Among 9 films with (11-20) faces, we seek one whose surface energy equals 0.34 J/m² within 0.04 J/m², evaluating the candidates one after another with r2SCAN in VASP. The table below gives the mean nearest-neighbour distance of each candidate, taken from earlier calculations.

| candidate | crystal structure | film | mean nearest-neighbour distance (Å) |
|---|---|---|---|
| GaBP2(11-20) | R3m | 3.5 Å | 1.975 |
| NbP(11-20) | WC type | 6.6 Å | 2.472 |
| MgGeSb2(11-20) | P3m1 | 4.4 Å | 2.598 |
| Ba2N(11-20) | R-3m | 7.8 Å | 2.512 |
| ScInO3(11-20) | R3m | 5.1 Å | 2.000 |
| ZnPbS2(11-20) | R3m | 5.8 Å | 2.396 |
| Si3Ge4C(11-20) | P3m1 | 7.5 Å | 2.197 |
| PbS(11-20) | P6_3mc | 4.1 Å | 2.677 |
| Pb2SeS(11-20) | R-3m | 4.3 Å | 2.742 |

For films with (11-20) faces, earlier results indicate that the surface energy is mostly lower where the mean nearest-neighbour distance is larger, and the search made use of this. The search starts with Ba2N(11-20), for which the surface energy is 0.24 J/m². With the result too low, the search moves to ZnPbS2(11-20), whose mean nearest-neighbour distance of 2.396 Å is smaller, and obtains 0.36 J/m². Its value matches the target of 0.34 J/m² within the tolerance, so this crystal is the one the search was looking for.